**Tuning the minimum direct gap of Si3Ge3N8 (P-6) by changing the biaxial strain in the (0001) plane**

The task was to find the biaxial strain in the (0001) plane that brought the minimum direct gap of Si3Ge3N8 (P-6) to 3.304 eV, within 0.010 eV. Each run was a PBE calculation done in CP2K. All structures had been relaxed with PBEsol before we ran the calculations described here. We could only run calculations at -2.25, -1.5, -0.75 and 0 %, so we limited the search to these settings.

Our first run was at 0 %. It gave 3.177 eV. We had started at one end of the range, and the result there was already too low. Because no setting lay further out on that side, the search could only continue in the other direction. The next run used -1.5 % and returned 3.398 eV.

From the last two points, a straight line gave about -0.86 % for the target. The nearest available setting was -0.75 %. It gave 3.309 eV. Since this was close enough to the target of 3.304 eV, no further runs were needed.